Finding the share of Si replaced by Ge at which NaGaSi2O6 (C2/c) reaches a target band gap

The task is to bring the band gap of NaGaSi2O6 (C2/c) to 6.234 eV, within 0.080 eV, by changing the share of Si replaced by Ge. Each run is an HSE06@PBE calculation in GPAW 26.7.0. The crystal structures were relaxed beforehand with PBEsol. The available settings are 0, 25, 50, 75 and 100 %. Runs at any other setting are not possible.

The first run, at 75 %, gives 5.014 eV. The value is too low. We do not yet know the direction, so a second run is made at 100 %. The result is 4.647 eV. The direction was wrong. We turn around and try 50 %. It gives 5.411 eV. We moved the right way but not far enough. At 0 % we get 6.281 eV. The value matches 6.234 eV within the tolerance, and no further run is needed.